**Finding a crystal with a set density among crystals that contain osmium**

Which of 11 crystals that contain osmium has a density of 9.47 g/cm³, within 0.40 g/cm³? The density is calculated with PET-OMat-S in UPET, one candidate at a time. The candidates and their known mean atomic mass:

| candidate | structure | mean atomic mass (u) |
|---|---|---|
| In3Os | P4_2/mnm | 133.7 |
| GaOs3 | P6_3/mmc | 160.1 |
| OsB2 | Pmmn | 70.6 |
| CsOs2S6 | Fd-3m | 78.4 |
| CeOs4P12 | Im-3 | 74.9 |
| OsO2 | rutile | 74.1 |
| MgNbOs2C4 | P4mm | 68.2 |
| NbOs2 | cubic Laves | 157.8 |
| Co2Os | C2/c | 102.7 |
| Os6GeAs | R-3m | 161.1 |
| Be2Os | P6_3/mmc | 69.4 |

In earlier results for crystals that contain osmium, mean atomic masses and densities mostly rise together: a higher mean atomic mass, a higher density. The selection follows this trend.

1. The first candidate is OsB2, with a density of 12.62 g/cm³.
2. Too high, so next comes a crystal with a lower mean atomic mass: MgNbOs2C4, at 68.2 u. It gives 9.41 g/cm³.

The crystal fits the target 9.47 g/cm³. The search is finished.